Using PBEsol in GPAW 26.7.0, we searched for the biaxial strain in the (110) plane at which the density of WO3 (ReO3 type) equalled 6.881 g/cm³ within 0.010 g/cm³. Only -0.75, 0, +0.75 and +1.5 % were open to calculation, so the answer had to be chosen from among these values.

Starting at 0 %, we found 7.009 g/cm³. At this stage the value was too high. It is known that stretching a crystal usually lowers its density. The search therefore continued with +0.75 %, and the result was 6.946 g/cm³. Drawing a straight line through the last two results, we estimated the target at about +1.52 %. We ran at +1.5 %, the nearest available setting, and obtained 6.883 g/cm³. With the result inside the tolerance around the target of 6.881 g/cm³, the search finished after three runs.